This search looks for the pressure that gives GaP (zinc blende) a volume per atom of 20.09 Å³, to within 0.02 Å³. Each run is a PET-MAD-S 1.6 calculation in UPET. Runs can be made at 0, 0.5, 1 and 1.5 GPa only.

The first run, at 0 GPa, gives 20.22 Å³.
So far the value was too high. The search moved to 1 GPa because pressure lowers the volume per atom. This run gave 19.97 Å³.
A linear estimate from the last two runs puts the target near 0.52 GPa. The closest setting is 0.5 GPa, which gives 20.09 Å³.
This is within the tolerance, and the search ended.